# Uniaxial stress of LaH3 (Fm-3m) as a function of strain along [110] under uniaxial stress

The aim is to establish the strain along [110] under uniaxial stress for which the uniaxial stress of LaH3 (Fm-3m) lies within 0.05 GPa of 0.23 GPa. To this end, runs at several settings were made with PBE in Quantum ESPRESSO. It should be understood that results can be obtained solely at -1, -0.5, +0.5 and +1 %.

A first calculation at +1 % yields 0.57 GPa. The value obtained so far is too high. Since more stretching needs more tensile stress, the next run is made at −0.5 %, which gives −0.20 GPa. According to a straight line through the last two points, the target lies at about +0.34 %. Of the available settings, +0.5 % is nearest. It yields 0.24 GPa. This value lies within the tolerance, so no further runs are needed.